### Search among crystals of space group P4/mmm that contain copper for a target Debye temperature

Which of 16 crystals of space group P4/mmm that contain copper has a Debye temperature of 316.52 K, within 7.00 K? Candidates are calculated one at a time with EAM in LAMMPS.

The mean nearest-neighbour distance of each candidate is known from earlier calculations. The values are listed below.

| candidate | mean nearest-neighbour distance (Å) |
|---|---|
| Co2NiCu | 2.51 |
| CoCu2Ag | 2.57 |
| AlCuPt6 | 2.71 |
| ZrCu2Pd | 2.69 |
| Al9CuAg2 | 2.82 |
| CoCu5 | 2.54 |
| NiCu6Pt | 2.53 |
| FeCu3 | 2.55 |
| CoCu | 2.52 |
| FeCo2Cu | 2.53 |
| Ti2AlCu | 2.77 |
| CuAgPt2 | 2.69 |
| Zr2CuPt | 2.82 |
| CuAu | 2.71 |
| CoNi6Cu | 2.49 |
| FeCu | 2.55 |

For crystals of space group P4/mmm that contain copper, earlier results link the mean nearest-neighbour distance to the Debye temperature. Those with a larger mean nearest-neighbour distance mostly have a lower Debye temperature. The search makes use of this trend.

1. Candidate 1 is Co2NiCu. Its Debye temperature is 414.51 K.
2. The result is above the target. A larger mean nearest-neighbour distance is chosen next: ZrCu2Pd, with 2.69 Å, which gives 266.86 K.
3. Since the value is too low, FeCu3 is taken next for its smaller mean nearest-neighbour distance of 2.55 Å. The result is 320.02 K.

This crystal meets the target within the tolerance. The search is complete.